We want the biaxial strain in the (110) plane at which MgZnO2 (P4/mmm) has a c-axis lattice thermal conductivity at 300 K of 12.3 W/(m K), to within 0.3 W/(m K). To find it we run PBEsol in GPAW at several settings. Only 0, +0.8, +1.6 and +2.4 % are available as settings for a run.

We start at 0 % and get 17.3 W/(m K).

Because the first run already used an extreme setting and its value was too high, the search can only move in one direction. We tried +0.8 % next, which gives 14.7 W/(m K).

A straight line through the last two runs reaches the target at about +1.54 %. The nearest setting we can use is +1.6 %, and it gives 12.4 W/(m K).

This is within the tolerance, and the search is complete after three runs.